### Selecting among crystals of space group P-42m by elastic constant C13

The search covers 10 crystals of space group P-42m for an elastic constant C13 of 66.0 GPa ± 6.0 GPa. Each candidate is calculated separately with PET-MAD-S 1.6 in UPET 0.3.1.

Earlier calculations provide the following volumes per atom for the candidates.

| candidate | volume per atom (Å³) |
|---|---|
| Li6WSiS8 | 26.605 |
| Li6WGeS8 | 26.747 |
| Ga4Sb2AsP | 25.049 |
| Si14GeSn | 21.114 |
| ScAl5Ga2N8 | 11.139 |
| ScGa6InN8 | 12.237 |
| MgZn2CdSe2S2 | 23.290 |
| Li6WSnS8 | 27.319 |
| B4Sb2AsP | 15.178 |
| Si14GeC | 18.768 |

Among crystals of space group P-42m, a larger volume per atom has mostly gone with a lower elastic constant C13 in earlier results. The search uses this to choose candidates.

The search starts with MgZn2CdSe2S2: elastic constant C13 is 50.9 GPa.

Si14GeC follows, chosen for its smaller volume per atom of 18.768 Å³. Result: 64.1 GPa.

That meets the target within the tolerance. This crystal is the one sought, and the search ends here.